The task: find one of 8 crystals of space group Pmm2 whose bulk modulus is 59.0 GPa, within 7.0 GPa. We calculate candidates one by one with PET-MAD-S 1.6 in UPET.

For each candidate, earlier calculations provide the volume per atom. We list these values below.

| candidate | volume per atom (Å³) |
|---|---|
| GaCu6Sn | 13.08 |
| Zn2PdRu | 13.88 |
| Ba2Li2AsP | 26.29 |
| VWSiC | 12.51 |
| Zr2HfTiN4 | 11.44 |
| CuAg5Sb2 | 18.71 |
| TaVP2 | 14.53 |
| HfTi2VN4 | 9.78 |

The choice follows a trend from earlier results for crystals of space group Pmm2: a larger volume per atom mostly comes with a lower bulk modulus. The search begins with HfTi2VN4, at a bulk modulus of 262.1 GPa. Above the target. Next comes Ba2Li2AsP, with a larger volume per atom of 26.29 Å³. It gives 36.6 GPa. Below the target. Next comes CuAg5Sb2, with a smaller volume per atom of 18.71 Å³. It gives 87.5 GPa. The search ends here without a match. The results so far and the search rule place the wanted volume per atom between 18.71 Å³ and 26.29 Å³. No untried candidate falls in that range. The closest result is that of Ba2Li2AsP, with 36.6 GPa.